The task is to find the biaxial strain in the (0001) plane at which Co3Pd (R-3m) has a Fermi velocity of 2.890 ×10⁵ m/s, to within 0.009 ×10⁵ m/s. Calculations with PBE, performed in Quantum ESPRESSO, provide the answer. The setup permits calculations at -2.25, -1.5, -0.75 and 0 %, and no other values can be chosen.

The run at -0.75 % serves as a starting point and gives 2.942 ×10⁵ m/s. Too high so far. To find out which way the value moves, we try -1.5 % and obtain 3.003 ×10⁵ m/s. A linear estimate from the last two runs places the target near -0.11 %. We therefore run at 0 %, the closest setting available, and obtain 2.892 ×10⁵ m/s. Since this is within the tolerance, the search is complete.